### Which of the films that contain titanium has the wanted net spin moment per atom

Search over 10 films that contain titanium for a net spin moment per atom of 0.68 μB, within 0.02 μB. Method: r2SCAN. Program: the unnamed code. One candidate per run. Relaxation of the structures was done earlier, with PBEsol. From earlier calculations, the candidates have the following values of density of states near the Fermi level.

```
candidate	crystal structure	film	DOS within 0.2 eV of the Fermi level (states/eV per atom)
Ti3SO5(110)	–	10 Å, S at the surface	0.1
TiAlCo(001)	–	8 Å, Ti at the surface	0.7
Ti3CrCN3(010)	Cm	4.5 Å	0.4
TiVGe4(110)	F222	8.5 Å	0.5
Ti2Ru2SO7(010)	–	13 Å, S at the surface	0.5
Ti3Mn3Sn2(0001)	–	8 Å, Ti at the surface	0.8
Ti3Sn(110)	Fm-3m	4.6 Å	0.9
TiRuO4(010)	–	13 Å, O at the surface	0.3
ZrTiCoSi2(100)	I-4m2	5.6 Å	0.5
TiCr2S4(001)	C2/m	15.8 Å	0.6
```

Earlier results for films that contain titanium show that a higher density of states near the Fermi level mostly goes with a larger net spin moment per atom. This guides the choice.

1. The first candidate is Ti3CrCN3(010). Its net spin moment per atom is 0.24 μB.
2. Too low, so the search moves to a higher density of states near the Fermi level. Ti3Mn3Sn2(0001) has 0.8 states/eV per atom and gives 0.80 μB.
3. Linear estimate: a density of states near the Fermi level of about 0.7 states/eV per atom. Nearest remaining candidate: TiAlCo(001), with 0.7 states/eV per atom. Result: 0.67 μB.

This crystal meets the target. Done.